HfSnSe2S2 (P-3m1): setting the volume per atom by biaxial strain in the (0001) plane

We look for the biaxial strain in the (0001) plane that brings the volume per atom of HfSnSe2S2 (P-3m1) to 23.891 Å³ (tolerance 0.030 Å³), calculating with PET-MAD-S 1.6+D3(BJ) in UPET 0.3.1. Runs are restricted to -1.5, -1, -0.5 and 0 %, and no other settings can be requested.

We start at 0 % and obtain 24.070 Å³. The value so far is too high. Since stretching a crystal usually gives it more volume, the next setting is -1 %, which gives 23.673 Å³. A straight line through the two latest runs hits the target near -0.45 %, so the next run is at -0.5 %. It gives 23.875 Å³. This is within the tolerance, so the search ends.